ZnSe (zinc blende): adjusting biaxial strain in the (001) plane to reach a required minimum direct gap

At which biaxial strain in the (001) plane does the minimum direct gap of ZnSe (zinc blende) reach 3.135 eV, within 0.001 eV? This is answered by calculations with PBE0@PBE in GPAW. All calculations used structures previously relaxed with PBEsol. Calculations are available only at the following settings: -2, -1, 0, +1 and +2 %.

Starting at 0 %, the calculation gives 3.126 eV. The target is higher than this. A second run, at +2 %, is needed to see in which direction to proceed, and it gives 2.940 eV.

That step increased the distance to the target. A run on the opposite side, at −1 %, gives 3.135 eV. The result lies within the tolerance of the target value, and the search stops after three runs.